Tuning the mean nearest-neighbour distance of YScSb4 (Amm2) by means of the pressure

The aim here is to find the pressure at which YScSb4 (Amm2) has a mean nearest-neighbour distance of 3.110 Å, within 0.001 Å, using PBE calculations in CP2K 2026.2. Only the settings 0, 0.5, 1 and 1.5 GPa are available for runs in this workflow.

The search begins with a run at 0 GPa. The result is 3.126 Å. Because pressure usually brings the atoms closer together and the current value is too high, the workflow selects 0.5 GPa as the next setting. It returns 3.121 Å.

A linear estimate from the last two results puts the target at roughly 1.60 GPa, so the next run is at 1.5 GPa. It gives 3.111 Å. This lies within the tolerance, so the search ends.